Which of 9 crystals of four elements has a maximum zone-centre phonon frequency without LO shift of 457 cm⁻¹, within 20 cm⁻¹? The maximum zone-centre phonon frequency without LO shift is calculated with PBE in the unnamed plane-wave code, one candidate at a time.

Before starting, look at the bulk modulus of the candidates, which earlier calculations provide:

```
candidate   structure  bulk modulus (GPa)
Sc6Cr2CN        Fm-3m                91.3
K2SiPbTe4        C2/m                25.0
Li2CdSiSe4        I-4                32.9
K4ZnBiAs          R3m                12.7
ScAlSi2O7          C2               165.7
KHf2AlO6        Fm-3m               147.8
NaLaZr2O6        Cmmm               144.8
Zr2As3PS12         Pm                15.1
Zn2SiSnO6          R3               123.1
```

In earlier results for crystals of four elements, crystals with a higher bulk modulus mostly show a higher maximum zone-centre phonon frequency without LO shift. That is the rule used here to select candidates.

We start with ScAlSi2O7. Its maximum zone-centre phonon frequency without LO shift comes out as 1063 cm⁻¹. Since the result is too high, we pick a crystal with a lower bulk modulus, namely K2SiPbTe4 (25.0 GPa), and get 238 cm⁻¹. The result is too low, so the search moves to a higher bulk modulus. For Sc6Cr2CN, with 91.3 GPa, the value is 450 cm⁻¹. This crystal matches the target of 457 cm⁻¹ within the tolerance, so it is the one we were looking for.